The strain normal to the plane of Si9GeC2 (Cm) was to be brought to 2.24 %, within 0.20 %, by choosing the biaxial strain in the (010) plane. Each run used PBEsol in the unnamed plane-wave code. Runs were possible only at -3, -1.5, +1.5 and +3 %.

The first run, at -1.5 %, gave 1.10 %. The value so far was too low. Since a crystal that is stretched in a plane usually gets thinner across it, the next run used -3 %, which gave 2.24 %. The tolerance was met at this point, and the search for 2.24 % was complete.